Here we search 14 crystals of four elements for a formation energy of -2.25 eV/atom, to within 0.10 eV/atom. Each candidate is calculated in turn with MACE-MPA-0, using MACE. The table below shows each candidate's mean nearest-neighbour distance, as found in earlier calculations.

```
candidate    structure  mean nearest-neighbour distance (Å)
LaNbPb2O6       P4/mmm                                 2.27
Ti3Ni3SiGe2        P-6                                 2.43
BaAl2PbO6       P4/mmm                                 2.09
GdY3Ni4Sb4       P-43m                                 2.76
AuPdSnBi          P3m1                                 2.79
HfTa3C2O2         P3m1                                 2.24
MgZnCd2S4       P222_1                                 2.44
LiHf2InO6         Pmm2                                 2.01
ZrHf2TiO8          I-4                                 1.98
Ti2SiGeO8          I-4                                 1.77
Ta2V3CN4          P3m1                                 2.12
CoAg2SnS4        I-42m                                 2.36
In4Sb2AsP           Cm                                 2.68
LaLuTa2O8           C2                                 1.99
```

The choice is guided by a trend seen earlier for crystals of four elements: those with a larger mean nearest-neighbour distance tend to have a higher formation energy.

First up is MgZnCd2S4, which gives -0.88 eV/atom. That is too high, so a crystal with a smaller mean nearest-neighbour distance is next: Ta2V3CN4, whose mean nearest-neighbour distance is 2.12 Å. It gives -0.78 eV/atom. Against the rule of thumb, Ta2V3CN4 took the result further from the target. Clearly mean nearest-neighbour distance is not the whole story, and we continue. Since the result is too high, we turn to a smaller mean nearest-neighbour distance and take Ti2SiGeO8 (1.77 Å). It gives -2.62 eV/atom. That is too low, so a crystal with a larger mean nearest-neighbour distance is next: ZrHf2TiO8, whose mean nearest-neighbour distance is 1.98 Å. It gives -3.51 eV/atom. Contrary to the rule of thumb, ZrHf2TiO8 moved the result away from the target. Other factors besides mean nearest-neighbour distance are at work, so the search continues. Since the value falls short, we turn to BaAl2PbO6, with a larger mean nearest-neighbour distance of 2.09 Å. The result is -2.31 eV/atom. This is the crystal we were looking for, found after five runs.